Calculations with PBEsol in VASP 6.6.1 are used to answer one question: at which biaxial strain in the (001) plane does HfSnO4 (Cmmm) reach a minimum direct gap of 2.414 eV, within 0.009 eV? Only a fixed set of settings can be run: -2.25, -1.5, -0.75 and 0 %.

At -2.25 %, the starting point, the value comes out as 2.467 eV. The first setting tried was the outermost one available. The value it produced was too high. Only one direction is left open. The next run uses -0.75 % and returns 2.352 eV.

Drawing a straight line through the last two results, we expect the target near -1.56 %. We run at -1.5 %, the closest setting available, and obtain 2.411 eV. That is close enough to 2.414 eV, and we can stop here.